The aim is to establish, by r2SCAN calculations in VASP, the biaxial strain in the (0001) plane at which the volume per atom of LiOsO3 (R-3c) equals 9.637 Å³ to within 0.020 Å³. For this study, calculations are possible at -3, -1.5, 0, +1.5 and +3 % and at no other setting.

The initial run was made at +3 % and gave 10.107 Å³. The value so far is too high. Since stretching a crystal usually gives it more volume, the next setting is 0 %, on the side this indicates. It gives 9.863 Å³. The last two runs, joined by a straight line, point to about -2.8 %. The run at -3 %, the nearest available, gives 9.626 Å³. The value falls within tolerance, which concludes the search after three runs.